Reaching a set effective electron mass in NaLiNb2O6 (R3) by adjusting the biaxial strain in the (0001) plane

At which biaxial strain in the (0001) plane does the effective electron mass of NaLiNb2O6 (R3) come to 1.258 mₑ, within 0.006 mₑ? Calculations with r2SCAN in VASP answer this. These calculations start from structures that had already been relaxed with PBEsol. At present, the runs are limited to -2, -1, 0, +1 and +2 %.

The search opens with a run at 0 %, which gives 1.203 mₑ. At this point the value is too low. To find out which way to go, a run at +1 % is added, and it gives 1.174 mₑ.

Drawing a straight line through the last two results puts the target near −1.9 %. The closest setting on offer, −2 %, gives 1.260 mₑ. That result is close enough to 1.258 mₑ, and the search stops after three runs.